Searching crystals of space group P3m1 that contain sulfur for a given minimum optical phonon frequency

The search covers 11 crystals of space group P3m1 that contain sulfur. Goal: a minimum optical phonon frequency of 40.8 cm⁻¹, within 2.0 cm⁻¹. Each candidate is run separately with PBEsol in GPAW. The mean nearest-neighbour distance of every candidate is known from earlier calculations and listed below.

```
candidate   mean nearest-neighbour distance (Å)
CdHg2S3                                  2.5372
LiInS2                                   2.4003
SrHfS3                                   2.6183
Cd6TeSe3S2                               2.5920
LiGaS2                                   2.2619
LiAlS2                                   2.2341
Zn3Cd3Se5S                               2.4852
InCuSeS                                  2.3800
CdSiCS                                   2.0822
Hg2TeS                                   2.6195
ZnCuS2                                   2.2647
```

Earlier results for crystals of space group P3m1 that contain sulfur show that a larger mean nearest-neighbour distance mostly goes with a lower minimum optical phonon frequency. This guides the choice.

Cd6TeSe3S2 comes first, with a minimum optical phonon frequency of 20.0 cm⁻¹. To bring the value up, the next candidate has a smaller mean nearest-neighbour distance: InCuSeS (2.3800 Å). It returns 35.6 cm⁻¹. The last two points suggest, on a straight line, a mean nearest-neighbour distance of about 2.3093 Å. With 2.2647 Å, ZnCuS2 is the closest remaining choice, giving 70.4 cm⁻¹. No match was found. Given the rule that guided the search and the values found so far, the mean nearest-neighbour distance of the wanted crystal should fall between 2.2647 Å and 2.3800 Å. Every untried candidate lies outside that range. The nearest value came from InCuSeS, at 35.6 cm⁻¹.